The aim is to identify which of 14 crystals of space group I-42m has a band gap of 2.584 eV, within 0.100 eV. The band gap is calculated for one candidate at a time, using r2SCAN in GPAW. All calculations were performed on structures that had been relaxed beforehand with PBEsol.

The table below gives the known mean atomic mass of every candidate.

\begin{tabular}{lr}
\hline
candidate & mean atomic mass (u) \\
\hline
ZnCu2GeTe4 & 96.94 \\
TiAu4S4 & 107.11 \\
MgZn2CdO4 & 41.43 \\
Mn2GaAgTe4 & 99.73 \\
KLaTi2O6 & 36.97 \\
MnCu2SnSe4 & 77.08 \\
Zr3GeO8 & 39.52 \\
Zr2HfNbO8 & 48.49 \\
Li2MnSiO4 & 20.11 \\
Al4Sb3P & 63.02 \\
ZnAu2GeS4 & 82.52 \\
SrCaTi2O6 & 31.94 \\
Al3GaSb4 & 79.71 \\
CaCu2GeTe4 & 93.77 \\
\hline
\end{tabular}

Previous calculations on crystals of space group I-42m show a tendency for the band gap to be smaller when the mean atomic mass is higher. This tendency informs the choice of the next candidate. The first calculation is carried out for ZnCu2GeTe4 and yields a band gap of 0.000 eV. Being below the target, this result points to a crystal with a lower mean atomic mass. MgZn2CdO4, whose mean atomic mass is 41.43 u, gives 1.316 eV. This is too low, so a crystal with a lower mean atomic mass is chosen next: Li2MnSiO4, with a mean atomic mass of 20.11 u. It gives 2.636 eV. The value agrees with the target of 2.584 eV within the tolerance, so this crystal is the one being looked for.